At what share of Ni replaced by Pt would the lattice parameter c of Hf2CoNi3Si4 (Cm) reach 7.7187 Å, within 0.0100 Å? Calculations with PET-OMat-S in UPET were used to find out. Only a fixed set of settings was available for the simulations: 0, 33.3, 66.7 and 100 %.

At 66.7 %, the starting point, the result was 7.5678 Å. The first value was too low. Without knowing which way to move, we ran a second calculation at 0 %, which gave 7.4230 Å.

Since the last step had gone the wrong way, a run at 100 %, on the opposite side, followed. It gave 7.7178 Å. The value was within the tolerance of the target, which ended the search after three runs.